I looked for a crystal among 10 crystals of space group I-4m2 with a band gap of 0.5 eV within 0.1 eV, calculating one candidate at a time with LDA in FLEUR. Structure relaxation was done earlier, with PBEsol.

The candidates and their known mean atomic masses are as follows.

| candidate | mean atomic mass (u) |
|---|---|
| Mg3Te2Se | 67.8 |
| Al3Sb2As | 66.6 |
| HfCoNiSi2 | 70.5 |
| GaIn2As2P | 80.0 |
| YSc2InN4 | 43.7 |
| Lu2ScInN4 | 70.7 |
| Zr2HfTiN4 | 58.1 |
| WMoB2 | 75.4 |
| Zn2CdS3 | 56.6 |
| TaAlAgRu | 104.2 |

For crystals of space group I-4m2, earlier results show a smaller band gap mostly in those with a higher mean atomic mass. The search follows this. The first candidate is YSc2InN4, with a band gap of 0.7 eV. The result is above the target, so I took Zn2CdS3, with a higher mean atomic mass of 56.6 u. It gives 1.4 eV. Against the rule of thumb, Zn2CdS3 moved the value away from the target. The mean atomic mass evidently does not decide alone. I continued from there. Since the value is too high, the next choice is GaIn2As2P, whose mean atomic mass is higher at 80.0 u. The result is 0.0 eV. The last two results give a linear estimate of about 71.6 u for the mean atomic mass. Among the remaining candidates, Lu2ScInN4 is nearest at 70.7 u. It gives 0.5 eV. This is the crystal I was looking for, so the search ends here.